The task is to find the pressure that puts the isotopically pure lattice thermal conductivity at 300 K of InGaZnO4 (R3m) at 23.9 W/(m K), with a tolerance of 0.2 W/(m K). We calculate with PBEsol, using the unnamed plane-wave code. The available settings are 0, 2.5, 5 and 10 GPa. There are no runs at any other setting.

The first calculation, at 2.5 GPa, yields 22.8 W/(m K).

10 GPa next, since the result is too low and a single run shows no direction. It gives 24.8 W/(m K).

A straight line through the last two runs reaches the target at about 6.6 GPa. The nearest available setting is 5 GPa, which gives 24.0 W/(m K).

That is close enough to 23.9 W/(m K), within the tolerance, so the search ends after three runs.